The task is to pick, from 13 crystals that contain fluorine, one with an effective hole mass of 0.4 mₑ, allowing 0.1 mₑ either way. The effective hole mass of each candidate is calculated with PBE in FLEUR MaX-R8.1, one at a time. Before these calculations, the structures had been relaxed with another method, PBEsol.

The following table gives, for each candidate, the band gap found in earlier calculations.

```
candidate  structure  band gap (eV)
BeCdF4          Cmmm          3.924
MgZnH2F2        Cmmm          1.080
BaLiTeF       P4/nmm          2.655
Rb2KBiF6       Fm-3m          4.778
CdPbF4        P4/mmm          3.007
ScHF2         P4/mmm          3.054
MgF2          rutile          7.111
LaMg2Te3F      P-6m2          1.441
Mg4H7F          Amm2          3.986
HfSnN2F2       P-4m2          1.658
BaAuTeF       P4/nmm          0.681
CsF        rock salt          5.569
SrMgF4          R-3m          5.996
```

Our choice was guided by earlier results for crystals that contain fluorine, which show that those with a larger band gap mostly also have a larger effective hole mass.

The calculation for Mg4H7F, the first candidate, gives 1.4 mₑ. That lies above the target, so we move to HfSnN2F2, which has a smaller band gap of 1.658 eV. The calculation gives 1.6 mₑ. The result for HfSnN2F2 does not fit the rule of thumb, since it lies further from the target than before. More than the band gap must play a part, so we keep searching. We need to bring the value down, so the next crystal should have a smaller band gap. We pick MgZnH2F2 (1.080 eV) and get 0.8 mₑ. Drawing a straight line through the last two results, we expect the target near a band gap of 0.791 eV. The closest remaining candidate is BaAuTeF (0.681 eV), which yields 0.4 mₑ. That matches the target of 0.4 mₑ, and so this crystal is the one sought. The search took four runs in total.